## The Fermi velocity of crystals of space group Pmm2: a targeted search

Which of 10 crystals of space group Pmm2 has a Fermi velocity of 2.661 ×10⁵ m/s, within 0.090 ×10⁵ m/s? The candidates are calculated one by one with WC in FLEUR MaX-R8.1. All values refer to crystal structures that had been relaxed with r2SCAN in an earlier step. The table below lists the candidates together with their mean atomic masses, which are already known.

```
candidate	mean atomic mass (u)
WMoSiC	80.0
NbVCN	42.5
VWC2	64.7
CoRu3	90.5
RhRu3	101.5
TiWSi2	72.0
TiNbCN	41.7
MgCuPI	61.4
AgPtW2	167.7
TaWSiC	101.2
```

For crystals of space group Pmm2, earlier results indicate that the Fermi velocity is mostly higher where the mean atomic mass is higher. The choice of the next candidate follows this.

The search begins with AgPtW2, which gives 4.214 ×10⁵ m/s. Since the value is too high, a candidate with a lower mean atomic mass follows, namely RhRu3 with 101.5 u. The calculation gives 5.053 ×10⁵ m/s. For RhRu3, the result deviates further from the target, which the rule of thumb does not predict. Factors other than the mean atomic mass evidently contribute, and the search continues. As the value exceeds the target, the next candidate is chosen with a lower mean atomic mass. This is TiNbCN (41.7 u), which yields 2.580 ×10⁵ m/s. The search is complete, since this crystal meets the target, 2.661 ×10⁵ m/s.